For GaInO3 (R3c), the aim was to find the strain along [0001] under uniaxial stress at which the density came to 6.83 g/cm³, to within 0.01 g/cm³. This was done by calculations with PBEsol, using the unnamed code. No settings other than 0, +1.5, +3 and +4.5 % could be used for the runs.

The first run, at 0 %, gave 7.00 g/cm³. The value obtained so far was too high. Since stretching a crystal usually lowers its density, the next run used +3 %, which gave 6.88 g/cm³. A straight line through the last two runs reached the target at about +4.2 %. The nearest available setting was +4.5 %, which gave 6.83 g/cm³. Since the value was within the tolerance, the search concluded, having required three runs in all.

The complete record of runs, in the order in which they were made, is given in the following table.

```
strain (%)	density (g/cm³)
0	7.00
3	6.88
4.5	6.83
```